The task is set for Si3Ge (P3m1). At which pressure does its lattice parameter a come to 3.806 Å, within 0.005 Å? Calculations with PBEsol in VASP are used to answer this. The runs are limited to 0, 2, 4 and 8 GPa.

The search is started at 0 GPa. The result is 3.863 Å. 2 GPa is chosen next. The reason is that the current value is too high and pressure usually shortens the lattice parameters. The run at 2 GPa gives 3.835 Å.

The last two runs are joined by a straight line. It meets the target at about 4.1 GPa. At 4 GPa, the nearest setting, 3.809 Å is found. The result is close enough to 3.806 Å, and the search is complete.